In this example we ask at which share of Cs replaced by K the Young's modulus of CsF (rock salt) reaches 36.4 GPa, within 0.8 GPa. We answer the question with calculations using PET-OMAD-S in UPET. In the present case, a calculation can be run at 0, 25, 75 and 100 % only.

To begin with, we try 100 %, and the result is 45.1 GPa. Since the first run sat at the edge of the available settings and its value was too high, the remaining settings all lie on one side. Of these, 75 % is tried next and gives 36.5 GPa. This is within the tolerance of the target, so the search ends here after two runs.